## Selecting from films that contain silicon by work function

The target is a work function of 4.740 eV, within 0.020 eV, among 13 films that contain silicon. Each candidate is calculated separately with PBE in GPAW.

Earlier calculations give the mean nearest-neighbour distance of each candidate:

\begin{tabular}{lrrr}
\hline
candidate & crystal structure & film & mean nearest-neighbour distance (Å) \\
\hline
W2MoSi6(001) & C222 & 13.3 Å & 2.513 \\
Si3Ge4C(11-20) & P3m1 & 5.7 Å & 2.236 \\
HfPdSi(010) & Pnma & 7.8 Å & 2.542 \\
VW2Si6(001) & Fmmm & 13.6 Å & 2.543 \\
SiC(010) & Cm & 8.4 Å & 1.722 \\
ScVSi4(110) & F222 & 4.2 Å & 2.481 \\
WSiGe(100) & I4mm & 4.9 Å & 2.526 \\
TiTaSi4(001) & – & 9 Å, Ta at the surface & 2.562 \\
NiSiGe(110) & half-Heusler & 9.9 Å & 2.381 \\
Ti2SiSn(100) & Pmn2\_1 & 5.7 Å & 2.651 \\
Ti2GaSi(010) & Pmc2\_1 & 15.3 Å & 2.551 \\
NiPtSiGe(010) & P2\_1/m & 7.2 Å & 2.333 \\
NbSiAs(100) & P4/nmm & 7.0 Å & 2.579 \\
\hline
\end{tabular}

For films that contain silicon, earlier results link a larger mean nearest-neighbour distance to lower values of work function in most cases, which guides the choice of candidate.

The first candidate is NiSiGe(110), with a work function of 4.695 eV. The value is too low, so NiPtSiGe(010) is tried next for its smaller mean nearest-neighbour distance of 2.333 Å. It gives 4.705 eV. Too low. Moving to a smaller mean nearest-neighbour distance, the next candidate is Si3Ge4C(11-20) (2.236 Å), which yields 4.754 eV. This is the crystal that was looked for, and the search ends.